This search looked for the strain along [110] under uniaxial stress that brought the volume per atom of TiAl3 (Cu3Au type) to 15.263 Å³, within 0.010 Å³, using r2SCAN calculations in VASP. The settings open to the runs were limited to -3, -2, -1 and 0 %.

The first run, at 0 %, gave 15.451 Å³.

The value so far was too high. Since stretching a crystal usually gives it more volume, the next run used -1 %, which gave 15.359 Å³.

A straight line through the last two runs reached the target at about -2.0 %. The nearest available setting was -2 %, which gave 15.267 Å³.

The result matched the target of 15.263 Å³ within the tolerance, and no further runs were made.